Adjusting the biaxial strain in its plane to reach a target film height in PbI2 (single layer)

Here we search for the biaxial strain in its plane that gives PbI2 (single layer) a film height of 3.761 Å, to within 0.005 Å. The calculations are done with r2SCAN, using GPAW. To answer this, we work with a short list of settings: -1, -0.5, 0, +0.5 and +1 %. No other settings can be used for the runs.

To start, we run the calculation at 0 %. It gives 3.724 Å. The value is below the target. With only one result, we do not yet know which direction raises it, so we try −0.5 % next and get 3.750 Å. We moved in the right direction, but not far enough. So we go on to −1 % and get 3.775 Å. The search stops here with no match. A straight line between the results for −1 % and −0.5 % reaches 3.761 Å at about −0.72 %, but those two neighbouring settings are the nearest we can use, and neither result is within the tolerance. The closer one is −0.5 %, at 3.750 Å.

The table below lists every run described above, in the order in which it was made.

```
strain (%)  height (Å)
0                3.724
−0.5             3.750
−1               3.775
```